**Search over biaxial strain in the (111) plane for a specified density of Si3SnC4 (P-43m)**

This memo sets out a search for the biaxial strain in the (111) plane giving Si3SnC4 (P-43m) a density of 4.479 g/cm³ within 0.008 g/cm³, using PBE calculations in GPAW 26.7.0. The settings that can be calculated are -1, -0.5, 0, +0.5 and +1 %. Values in between cannot be run.

At 0 % the result is 4.408 g/cm³. The result stands too low, and stretching a crystal usually lowers its density. On that basis −1 % is chosen next and gives 4.484 g/cm³. −1 % gives 4.484 g/cm³, which satisfies the target. In total, two runs were needed.